Which of 14 crystals that contain germanium has a density of 6.03 g/cm³, within 0.30 g/cm³? To answer this, the density of one candidate after another is calculated with PBE in VASP.

The mean atomic mass is already known for each candidate and is listed in the following table.

| candidate | structure | mean atomic mass (u) |
|---|---|---|
| Cd2SiGeO6 | R3 | 42 |
| Pt2Ru2Si3Ge | Pm | 94 |
| Mg4SiGeO8 | C2/m | 23 |
| ZnGa2Cd2GeO8 | Cm | 45 |
| Hf4Co7Ge6 | Im-3m | 92 |
| Mg2Ge | antifluorite | 40 |
| HfTi3Si2Ge2 | Pm | 65 |
| HfGeSn2O8 | Cmm2 | 51 |
| W2SiGeO8 | C2/m | 50 |
| Si5Ge6Sn | P3m1 | 58 |
| CaGeSn2O6 | P4/mmm | 45 |
| SiGeCSO | Cc | 32 |
| NbGe2 | Pnma | 79 |
| Ni2Pd4SiGe2 | Pm | 80 |

In earlier results for crystals that contain germanium, candidates with a higher mean atomic mass have mostly had a higher density. This is used here to narrow the choice.

The first candidate is W2SiGeO8, and its density comes out as 8.17 g/cm³. The result lies above the target, so the next choice is SiGeCSO, with a lower mean atomic mass of 32 u. This gives 3.09 g/cm³. Joining the last two results with a straight line points to a mean atomic mass of about 42 u. Among those still untried, Cd2SiGeO6 (42 u) is nearest, and its result is 6.18 g/cm³. This crystal is therefore the one that was looked for, and the search ends here.